The task was to set the share of Cl replaced by Br so that CsCl (CsCl type) had a volume per atom of 34.2 Å³, within 0.3 Å³. Calculations with PBEsol in VASP answered it. The answer had to come from runs at 0, 25, 50, 75 and 100 %. Those were the only settings allowed.

The first run was at 0 %. It gave 33.7 Å³. The first run had used the setting at one end of the range. Its result was too low. Only settings on one side were left. The next was 25 %. It gave 35.0 Å³. No setting met the tolerance. The target of 34.2 Å³ lay between the results of two neighbouring settings, 0 % and 25 %. Of the two, 0 % came closer, with 33.7 Å³. Joining the two results by a straight line gave about 10 % for the target.